At what pressure does the maximum zone-centre phonon frequency without LO shift of CaPd2 (cubic Laves) reach 257.1 cm⁻¹, to within 1.0 cm⁻¹? We answer this with calculations using SevenNet-l3i5 in SevenNet. Calculations are possible at 0, 1.5, 3, 4.5 and 6 GPa, but not at any setting in between.

A first run at 0 GPa yields 234.9 cm⁻¹.
At the extreme setting the value is too low. With no setting further out to try, the search has to continue on the opposite side, and 3 GPa is the next candidate. Its result is 250.1 cm⁻¹.
A straight line through the last two runs reaches the target at about 4.4 GPa. The nearest available setting is 4.5 GPa, which gives 257.0 cm⁻¹.
This is within the tolerance, so the search stops here.